For AgAuF4 (I4/mcm), the biaxial strain in the (001) plane giving a band gap of 3.786 eV within 0.006 eV is located with PBE0@PBE calculations in GPAW 26.7.0. All structures had been relaxed with r2SCAN before the values were calculated. Calculations can be carried out only at -2, -1, 0, +1 and +2 %.

A first run is made at 0 %, giving 3.812 eV. Too high. A second run at +2 % is needed to establish the direction and gives 3.875 eV. Linear estimation from the last two runs gives about -0.8 %. The run is made at -1 %, the closest available, with the result 3.782 eV. This result lies within the tolerance of the target value, so no further runs were made.